From a set of 14 crystals that contain barium, a crystal with a formation energy of −1.21 eV/atom, within 0.10 eV/atom, is to be found. For this, PBE calculations in CP2K are carried out on one candidate after another. For each candidate, the mean nearest-neighbour distance has already been calculated. The values are as follows.

```
candidate	mean nearest-neighbour distance (Å)
Ba3Sc2S6 (I4/mmm)	2.6672
BaZrAl6 (P4/mmm)	2.9876
Ba2SnPbO6 (Fm-3m)	2.3013
Ba3SrZr4O12 (Pm)	2.2548
K2Ba3Sr2Ca (R3m)	4.1999
BaSrNb2O6 (P4/mmm)	2.2155
BaCaZr2O6 (Amm2)	2.1745
Ba2PbO4 (I4/mmm)	2.3233
BaSrZr2Te6 (P-6m2)	3.1068
BaGe (Cmcm)	3.0985
BaPbO2 (P4/mmm)	2.7191
Ba2MnSnO6 (P-3m1)	2.1478
Ba2SrHf3O9 (P4/mmm)	2.2500
BaCaCu2Se4 (P4/mmm)	2.6745
```

For crystals that contain barium, the formation energy is mostly higher where the mean nearest-neighbour distance is larger, according to earlier results. This relation informs the selection.

The first candidate is Ba2MnSnO6, with a calculated formation energy of −2.10 eV/atom. To bring the result up, a candidate with a larger mean nearest-neighbour distance is needed. The next calculation is for Ba3Sc2S6, with a mean nearest-neighbour distance of 2.6672 Å, and gives −2.10 eV/atom. Since the value falls short of the target, the next candidate should have a larger mean nearest-neighbour distance. The calculation for BaSrZr2Te6, whose mean nearest-neighbour distance is 3.1068 Å, gives −1.15 eV/atom. This satisfies the tolerance, so the crystal is the one sought. The search required three runs in total.